# Selection of a crystal by formation energy from crystals of space group C2

The task was to identify which of 10 crystals of space group C2 has a formation energy of −2.2931 eV/atom within 0.0500 eV/atom. The formation energy was computed successively for individual candidates with PBEsol in GPAW 26.7.0.

For each candidate, the mean nearest-neighbour distance is already available from earlier calculations and is given in the table below.

```
candidate,mean nearest-neighbour distance (Å)
CdGe2SnO7,1.83
InAu4Sb,2.84
ScAlCdTe2S2,2.43
Mo3SiGe5,2.61
Cs2AlGaS4,2.61
Si2SnO6,1.67
ZrTiSi3Ge,2.61
Ga2Cd2BiSbS8,2.39
Si2GeS6,2.16
BiSbSe3,2.71
```

Earlier results establish a tendency within crystals of space group C2: those with a larger mean nearest-neighbour distance mostly have a higher formation energy. The candidates were chosen with this in mind.

The calculation for ScAlCdTe2S2, taken first, gives −0.8438 eV/atom. The value lies above the target. The next candidate, Si2SnO6, has a smaller mean nearest-neighbour distance of 1.67 Å and gives −2.2960 eV/atom. The result lies within the tolerance, and this crystal is therefore the one sought.